We are looking for a crystal among 9 crystals of space group C222 with a maximum zone-centre phonon frequency without LO shift of 385.80 cm⁻¹, give or take 10.00 cm⁻¹. Each candidate is calculated in turn with PET-MAD-S 1.6 in UPET.

From previous calculations, we already know the volume per atom of every candidate. They are listed below.

| candidate | volume per atom (Å³) |
|---|---|
| In3AsP2 | 26.6 |
| In8CuAu | 23.8 |
| Zr2HfNbS8 | 22.6 |
| Ge2BiSb3Se8 | 26.8 |
| Ge2BiSb3Te8 | 32.4 |
| In8CuAg3 | 21.8 |
| Ge2BiSb3S8 | 23.7 |
| Ta2NbSi6 | 14.3 |
| Ti2VWSi8 | 13.3 |

The choice is guided by a trend seen in earlier results for crystals of space group C222: the ones with a larger volume per atom mostly have a lower maximum zone-centre phonon frequency without LO shift.

First up is In8CuAu, with a maximum zone-centre phonon frequency without LO shift of 163.75 cm⁻¹. That is too low. The next candidate, Ti2VWSi8, has a smaller volume per atom (13.3 Å³) and gives 450.11 cm⁻¹. A linear estimate based on the last two results lands at a volume per atom of about 15.7 Å³. The nearest remaining candidate, Ta2NbSi6 (14.3 Å³), gives 391.12 cm⁻¹. The result falls inside the tolerance, so this crystal is the one we were after.